Calculations with LDA in GPAW are used to find, among 8 crystals that contain yttrium, one whose density of states near the Fermi level is 0.8 states/eV per atom within 0.1 states/eV per atom. Candidates are taken one at a time. Before these calculations, the crystal structures were relaxed with PBEsol.

The mean atomic mass of each candidate is already known and is listed below.

```
candidate,structure,mean atomic mass (u)
YNbCu2Si4,P4mm,53
YRh5,P6/mmm,101
YSc2N3,P-3m1,37
Y2In3Cd3,P-6m2,107
YCo5,P6/mmm,64
YHfCu2Si4,P4mm,63
YCu,CsCl type,76
YAl,CsCl type,58
```

Previous work on crystals that contain yttrium shows that a higher mean atomic mass usually goes with a higher density of states near the Fermi level. Within crystals that contain yttrium, this serves as a guide when choosing which candidate to calculate.

1. The first candidate is YHfCu2Si4, with a density of states near the Fermi level of 0.4 states/eV per atom.
2. That falls short, so the next candidate is YCu, with a higher mean atomic mass of 76 u. The calculation gives 0.6 states/eV per atom.
3. The result is below the target, which points to a crystal with a higher mean atomic mass. YRh5, whose mean atomic mass is 101 u, gives 1.2 states/eV per atom.

Summary of the unsuccessful search: according to the rule used and the results to date, the required mean atomic mass lies between 76 u and 101 u. No candidate left untried falls in that range. Closest value: 0.6 states/eV per atom, obtained for YCu.